### Tuning the density of TiCoSb (half-Heusler) by biaxial strain in the (001) plane

We want to find the biaxial strain in the (001) plane at which TiCoSb (half-Heusler) has a density of 7.789 g/cm³, to within 0.010 g/cm³. The calculations are done with PBEsol in VASP. No settings other than -0.75, 0, +0.75 and +1.5 % can be used for a run.

The first run, at 0 %, gives 7.711 g/cm³.

Known from physics: stretching a crystal usually lowers its density. With the current value too low, the search moves to −0.75 % and obtains 7.790 g/cm³.

The target is reached within the tolerance after two runs, and the search is complete.

Between the runs, an interpolation puts the exact target of 7.789 g/cm³ near −0.741 %.